Mean nearest-neighbour distance of SiGe (R-3m) and the strain along [0001] under uniaxial stress required for a given value

The task is to find the strain along [0001] under uniaxial stress at which SiGe (R-3m) has a mean nearest-neighbour distance of 2.384 Å, to within 0.001 Å. The answer is sought through PET-OMAD-S calculations in UPET. Runs can be performed only at 0, +0.5, +1 and +1.5 %.

Starting at +0.5 %, one obtains 2.376 Å. It is known that stretching a crystal usually moves its atoms apart. With the current value too low, the appropriate next setting is therefore +1.5 %, giving 2.383 Å. This falls within the tolerance of the target, so the search ends.